Screening crystals of space group I2_12_12_1 that contain phosphorus by effective hole mass

Out of 10 crystals of space group I2_12_12_1 that contain phosphorus, we want one whose effective hole mass comes to 0.13 mₑ, with a tolerance of 0.02 mₑ. The effective hole mass is computed with r2SCAN in the unnamed code, one candidate after another. For each candidate, the band gap is known from previous calculations:

```
candidate    band gap (eV)
Al3AgAsPTe2           0.98
CdSnAsP               0.36
ZnSnAsP               0.75
PNO                   5.81
ZnGeSbP               0.38
ZnGeAsP               1.19
MgPbAsP               0.48
MgSnAsP               1.37
MgSiAsP               1.56
MgGeAsP               1.59
```

The choice is guided by what earlier results show for crystals of space group I2_12_12_1 that contain phosphorus: where the band gap is larger, the effective hole mass is mostly larger as well.

For MgSnAsP, the first crystal we try, the result is 0.27 mₑ.

The value is above the target, so we go to a smaller band gap. Al3AgAsPTe2, with 0.98 eV, gives 0.67 mₑ.

The result for Al3AgAsPTe2 breaks the rule of thumb, a reminder that the band gap is not the only factor. The search continues. To bring the result down, we choose CdSnAsP, whose band gap of 0.36 eV is smaller. Its result is 0.08 mₑ.

A straight line through the last two results puts the target at a band gap of about 0.41 eV. Among the remaining candidates, ZnGeSbP comes nearest (0.38 eV), and it gives 0.10 mₑ.

The value is below the target, so we go to a larger band gap. MgPbAsP, with 0.48 eV, gives 0.14 mₑ.

This is the one we were looking for, found after five runs.